Target: a density of 5.361 g/cm³ for AlIn7As8 (Pmm2), within 0.010 g/cm³. The setting varied is biaxial strain in the (001) plane, and each run is carried out with PBEsol in VASP. Only the settings 0, +1.5, +3 and +4.5 % are available for runs in this workflow.

We start at 0 %, which gives 5.390 g/cm³. Because stretching a crystal usually lowers its density and the current value is too high, the workflow selects +1.5 % as the next setting. It returns 5.327 g/cm³. The workflow reports no suitable setting. The target, 5.361 g/cm³, falls between the results of the adjacent settings 0 % and +1.5 %, and neither is within the tolerance. 0 % is the closer, giving 5.390 g/cm³. A linear estimate puts the crossing at about +0.7 %.